## Searching crystals that contain zinc for a given minimum direct gap

This section searches 10 crystals that contain zinc for a minimum direct gap of 4.253 eV, with a tolerance of 0.100 eV. The calculations use PBE in CP2K 2026.2 and proceed candidate by candidate. For each candidate, the formation energy is already known from previous calculations. The table below shows these values.

```
candidate    structure  formation energy (eV/atom)
ScZnInO4           R3m                      -2.169
ZnCd4Te3Se2       Imm2                      -0.510
Zn3CdS4          P-43m                      -0.755
ZrZnO3             R3c                      -2.541
MgZnCd2S4         Pmmm                      -0.723
Ca2MgZn2O5         R3m                      -2.099
MgZr2ZnO6           R3                      -2.816
Zn3Pb5SeS7        P3m1                      -0.504
ScZn2Al3O8          Cm                      -2.596
Zn4Si3GeN8         P-4                      -0.646
```

Among crystals that contain zinc, a higher formation energy has in earlier results mostly gone together with a smaller minimum direct gap. The search draws on this tendency.

A first calculation for MgZnCd2S4 gives a minimum direct gap of 0.397 eV. The next candidate, ScZn2Al3O8, has a lower formation energy of -2.596 eV/atom, since the last result was too low. It gives 2.787 eV. Too low a result points to a crystal with a lower formation energy. The choice is MgZr2ZnO6, with -2.816 eV/atom. It yields 4.223 eV. The tolerance is satisfied. The search ends with this crystal.